This section describes how I searched 13 crystals of four elements for a minimum direct gap of 4.492 eV (within 0.100 eV), computing the minimum direct gap for each candidate in turn with MS1 in VASP 6.6.1. Before these calculations, I relaxed all structures with HSE06. For all candidates, the mean atomic mass is known beforehand. The values are listed below.

```
candidate           mean atomic mass (u)
BaTiAl2O6 (R32)                    33.52
SiGeN2O (Cc)                       28.95
ZrGe2SnO6 (P4/mmm)                 45.12
BaHfAl2O6 (R32)                    46.58
Mg2Zn2SeS3 (R3m)                   44.32
CdCu2SiTe4 (Ama2)                  97.25
Cd2SiSnP4 (I-4)                    61.94
TiCu2HgS4 (I-42m)                  62.97
Zn2Cd2SeS3 (R3m)                   66.34
Sr2ZrSnO6 (P4/mmm)                 48.12
ZrSnPb2O6 (P4/mmm)                 72.03
Zn2Hg2SeS3 (R3m)                   88.39
BaZrAl2O6 (R32)                    37.85
```

For crystals of four elements, earlier calculations show that the minimum direct gap mostly falls as the mean atomic mass rises: a higher mean atomic mass usually comes with a smaller minimum direct gap. This guided my choice.

1. Starting with BaHfAl2O6, I obtain 3.607 eV.
2. The value is below the target. Moving to a lower mean atomic mass, I calculated BaTiAl2O6, whose mean atomic mass is 33.52 u, and found 2.032 eV.
3. Contrary to expectation, BaTiAl2O6 ends up further from the target, a reminder that the mean atomic mass is not all that counts. I continued from this point. To raise the result, I turned to SiGeN2O, which has a lower mean atomic mass of 28.95 u. Its result is 4.458 eV.

With this result, the crystal meets the target value 4.492 eV, and no further candidates were needed.